How we set the mean nearest-neighbour distance of SnS2 (single layer) by changing the biaxial strain in its plane

What we set out to find was the biaxial strain in its plane that brought the mean nearest-neighbour distance of SnS2 (single layer) to 2.583 Å within 0.002 Å, using PBE+D3(BJ) calculations in VASP. Only the settings 0, +0.75, +1.5 and +3 % are admissible for the calculations.

The first run, at +0.75 %, gave 2.590 Å.

At this point the value was too high. We knew that stretching a crystal usually moves its atoms apart, so we moved to 0 %, which gave 2.582 Å. This was close enough to 2.583 Å, so no further runs were needed.